## ZrHfCN (P3m1): reaching a target mean nearest-neighbour distance by varying the thickness of a film with (11-20) faces

The aim is a mean nearest-neighbour distance of 2.195 Å for ZrHfCN (P3m1), within 0.003 Å, by changing the thickness of a film with (11-20) faces. Each setting was calculated with PBE, using VASP. One thing to be aware of is that the setting cannot be varied freely. Runs are possible at 4.8, 6.4, 8 and 9.6 Å and at no other values.

The first run, at 6.4 Å, gives 2.146 Å. Too low so far. To see which way the value moves, a second run was made at 4.8 Å, with the result 2.128 Å. That was the wrong direction. On the other side, at 8 Å, the value is 2.181 Å. The direction was right and the step too small, so the next run goes further, to 9.6 Å, with the result 2.195 Å. That is within the tolerance, so the search stops here.